Adjusting the shear strain between [110] and [001] to bring MgS (rock salt) to a target minimum direct gap

Aim: find the shear strain between [110] and [001] at which MgS (rock salt) has a minimum direct gap of 5.221 eV (tolerance 0.010 eV). Method: G0W0@PBE, run in VASP 6.6.1. Before these runs the structures were relaxed with a different method, PBEsol. Calculations are limited to the settings 0, +1.5, +3 and +4.5 %.

The first calculation, at +4.5 %, comes out at 4.976 eV. A value below the target at the end of the range leaves only one direction open. The run with +3 % comes next and gives 5.069 eV. The last two runs, joined by a straight line, meet the target at roughly +0.5 %. Using 0 %, the nearest available, gives 5.226 eV. That meets the target of 5.221 eV within tolerance. No further runs needed.